Calculations with LDA in SIESTA are used to identify, among 15 crystals that contain niobium, a crystal with a formation energy of −2.9922 eV/atom, within 0.1000 eV/atom. Candidates are taken one at a time. The table below lists the mean nearest-neighbour distance of each candidate as obtained in earlier calculations.

```
candidate,structure,mean nearest-neighbour distance (Å)
TiTa2Nb2MoN6,P-6,2.046
Ta2Nb2VMoN6,P-6,2.040
ZrNbTeS3,P3m1,2.555
ScNbO4,Cmmm,1.983
Nb4SiCN2,C2/m,2.182
Ta3NbSi4,Pmm2,2.626
Sr2NbAlO6,Fm-3m,2.065
NbMoN,P3m1,2.105
K3LiNb4O12,R3m,2.038
TaNb3C4,P-6m2,2.117
TaNb7N8,Fmm2,2.200
Ta2Nb3As5,R-3m,2.596
NbWO4,Cmmm,1.980
NbMoSn2Se3S5,Cm,2.483
HfNbCN,R3m,2.220
```

For crystals that contain niobium, a larger mean nearest-neighbour distance has in earlier results usually been accompanied by a higher formation energy. The next candidate was selected accordingly.

Starting with ZrNbTeS3, the calculated value is −1.2965 eV/atom. Since the result is too high, TaNb7N8 is chosen next for its smaller mean nearest-neighbour distance of 2.200 Å. Its calculated value is −1.7886 eV/atom. The result lies above the target, so ScNbO4, whose mean nearest-neighbour distance is smaller at 1.983 Å, is calculated next. It yields −3.5686 eV/atom. By a straight line through the last two points, the target corresponds to a mean nearest-neighbour distance of about 2.053 Å. TiTa2Nb2MoN6, with 2.046 Å, is the closest of the remaining crystals and gives −1.7107 eV/atom. The value exceeds the target. The next candidate therefore has a smaller mean nearest-neighbour distance: K3LiNb4O12, at 2.038 Å, which gives −3.0329 eV/atom. This crystal is therefore the one sought.